Using Stillinger-Weber in LAMMPS 22 Jul 2025, I look for the strain along [11-20] under uniaxial stress at which ZnHgSeS (R3m) reaches a transverse strain of -0.322 %, within 0.060 %. The settings I can compute are limited to -2, -1, +1 and +2 %.

The first run, at +2 %, gives -0.624 %. So far the result is too low. Because a crystal that is stretched in one direction usually shrinks across it, the next run used -1 %. It gives 0.299 %.

The linear estimate from the last two runs is about +1.0 %. I run the closest setting, +1 %, and get -0.314 %. It matches the target of -0.322 % within the tolerance. Search complete.